Which of the crystals that contain sulfur has the wanted band gap

Which of 10 crystals that contain sulfur has a band gap of 2.672 eV, within 0.200 eV? The band gap is calculated for one candidate at a time. The calculations use r2SCAN0 in VASP. The structures came from an earlier relaxation. That relaxation used r2SCAN. The mean atomic mass is already available for all candidates. The table gives it.

```
candidate     structure  mean atomic mass (u)
CaAgAuSiS4           C2                 62.66
GaS                Pnnm                 50.89
CsRbGa2S4            C2                 60.76
Cd4TeSeS2          Amm2                 90.04
GaSbTeS2           Imm2                 76.64
MgS         zinc blende                 28.18
NaAgGeS3           P2_1                 49.95
Cs3RbGa4S8           C2                 63.72
LiNbS3              R3c                 39.21
Hg5TeS4           I-4m2                125.88
```

For crystals that contain sulfur, earlier results link two properties. When the mean atomic mass is higher, the band gap is mostly smaller. The search follows this trend. First comes CsRbGa2S4. Its result is 5.224 eV. The value is too high. The next crystal, Cd4TeSeS2, has a higher mean atomic mass: 90.04 u. It gives 2.139 eV. Draw a straight line through the last two results. It reaches the target near a mean atomic mass of 84.98 u. The closest remaining candidate is GaSbTeS2, with 76.64 u. Its result is 1.026 eV. The result for GaSbTeS2 moved away from the target. This goes against the rule of thumb. So the mean atomic mass is not all that counts. The search goes on. As the value falls short of the target, the next candidate is chosen with a lower mean atomic mass. This is CaAgAuSiS4 (62.66 u), which yields 2.589 eV. This is the crystal we were looking for.